One at a time, 13 crystals of space group Cm that contain phosphorus are calculated with PET-OMat-S in UPET 0.3.1 until one has a longitudinal speed of sound of 6.4 km/s, within 0.1 km/s.

For each candidate, the volume per atom is known from earlier calculations:

| candidate | volume per atom (Å³) |
|---|---|
| TaNbP2 | 16.062 |
| Ga8SbP7 | 21.877 |
| Ga4SbAs2P | 24.531 |
| In4SbPN2 | 22.854 |
| Y2AlGaP4 | 25.820 |
| B3SbAsP | 14.483 |
| AlB5P2N4 | 10.752 |
| Al4In2P5N | 20.633 |
| Al3In3P2N4 | 15.936 |
| Al2Ga3InAs5P | 24.120 |
| GaIn2AsP2 | 25.559 |
| AlGa3InAs4P | 24.184 |
| AlIn4AuAs5P | 27.242 |

In earlier results for crystals of space group Cm that contain phosphorus, volume per atom and longitudinal speed of sound mostly move in opposite directions, a larger volume per atom coming with lower values of longitudinal speed of sound. The next candidate is chosen accordingly.

For Al4In2P5N, the first candidate, the longitudinal speed of sound is 6.1 km/s. The value is too low, so TaNbP2 is tried next for its smaller volume per atom of 16.062 Å³. It gives 6.3 km/s. This crystal is the one looked for, found after two runs.